# Finding the biaxial strain in the (11-20) plane at which MoS2 (P6_3/mmc) reaches a target band gap

To find the biaxial strain in the (11-20) plane that brings the band gap of MoS2 (P6_3/mmc) to 1.22 eV (tolerance 0.01 eV), we ran a series of G0W0@PBE calculations in VASP. For the geometries, we relied on an earlier relaxation with PBE+D3(BJ). Only the settings -1, 0, +1 and +2 % are accessible in the present set of runs.

The first run, at 0 %, gives 1.13 eV. Being too low, the result alone does not indicate the way to go, so we tried +1 % next and obtained 1.19 eV. Moving further in the same direction, to +2 %, yields 1.24 eV. Neither +1 % nor +2 %, which are neighbouring settings, gives a result within the tolerance, although the target of 1.22 eV lies between their values. The closest result is that of +2 %, namely 1.24 eV. A linear estimate between the two points gives about +1.6 %.